Computational screening of crystals of space group R-3m by density

Among 11 crystals of space group R-3m, we search for one with a density of 6.161 g/cm³ within 0.100 g/cm³. Candidates are computed one by one using PBE in ABINIT 10.8.3.

Each candidate's mean atomic mass, available beforehand, is tabulated below.

```
candidate  mean atomic mass (u)
YAgO2                     57.19
InCuO2                    52.59
B6As                      19.97
CaMgS2                    32.13
ScGaN2                    35.67
Y2HfB6                    46.80
RbLi6BiO6                 30.86
LiScF4                    21.31
SrMgS2                    44.01
BaMgS2                    56.44
AlAgO2                    41.71
```

The choice of candidates relies on a trend from earlier results for crystals of space group R-3m: a higher mean atomic mass mostly goes with a higher density.

1. For LiScF4, the first candidate, the calculated density is 3.082 g/cm³.
2. Next is Y2HfB6, whose mean atomic mass of 46.80 u is higher. Its result is 6.862 g/cm³.
3. From a straight line through the two latest points, the target lies near a mean atomic mass of 42.07 u. We calculate AlAgO2, at 41.71 u, and obtain 6.092 g/cm³.

This identifies the crystal sought, which concludes the search.